I looked for a crystal among 14 crystals that contain germanium with a minimum direct gap of 4.667 eV within 0.080 eV, calculating one candidate at a time with PBEsol in GPAW. Structure relaxation was done earlier, with PBE.

The candidates and their known mean atomic masses are as follows.

```json
[
  {"candidate": "GeSnO4", "structure": "P-42_1m", "mean atomic mass (u)": 43},
  {"candidate": "GePSe3", "structure": "P2_1/c", "mean atomic mass (u)": 68},
  {"candidate": "HfGe3O8", "structure": "Immm", "mean atomic mass (u)": 44},
  {"candidate": "Hf3Ge3N8", "structure": "R3", "mean atomic mass (u)": 62},
  {"candidate": "ZnGeN2", "structure": "P2_1/c", "mean atomic mass (u)": 42},
  {"candidate": "Ge2CSO", "structure": "Cc", "mean atomic mass (u)": 41},
  {"candidate": "Si3Ge", "structure": "R3", "mean atomic mass (u)": 39},
  {"candidate": "SiGeSn2O8", "structure": "I-4", "mean atomic mass (u)": 39},
  {"candidate": "HfGeO4", "structure": "P-4m2", "mean atomic mass (u)": 53},
  {"candidate": "Si2GeSnO8", "structure": "Cmm2", "mean atomic mass (u)": 31},
  {"candidate": "Si3GeO8", "structure": "C2", "mean atomic mass (u)": 24},
  {"candidate": "Ge6SnTe6Se", "structure": "Cm", "mean atomic mass (u)": 100},
  {"candidate": "GeSnO4", "structure": "P2_1", "mean atomic mass (u)": 43},
  {"candidate": "Si4GeC5", "structure": "Cm", "mean atomic mass (u)": 25}
]
```

In earlier results for crystals that contain germanium, the minimum direct gap was mostly smaller where the mean atomic mass was higher. I took this as the guide for the search.

I started with ZnGeN2. Its minimum direct gap comes out as 1.462 eV. Below the target. Si3GeO8 has a lower mean atomic mass, 24 u, and gives 4.643 eV. This is the crystal in question. The search is finished after two runs.